SiC (zinc blende): setting the minimum direct gap by means of the biaxial strain in the (110) plane

The question is at which biaxial strain in the (110) plane the minimum direct gap of SiC (zinc blende) reaches 4.16 eV, within 0.01 eV. Calculations with PBEsol in GPAW 26.7.0 provide the answer. Calculations are available only at -2.25, -1.5, -0.75 and 0 %, so the search is confined to these settings.

The search begins at 0 %, where the value is 4.44 eV.

With the first run placed at one end of the range of settings and its result too high, the remaining candidates all lay on one side, and the following run, at -1.5 %, gave 4.27 eV.

A linear estimate based on the two most recent runs places the target near -2.47 %, so the next calculation is made at -2.25 %, the closest available setting. It yields 4.16 eV.

That result falls within the tolerance, which brought the search to an end.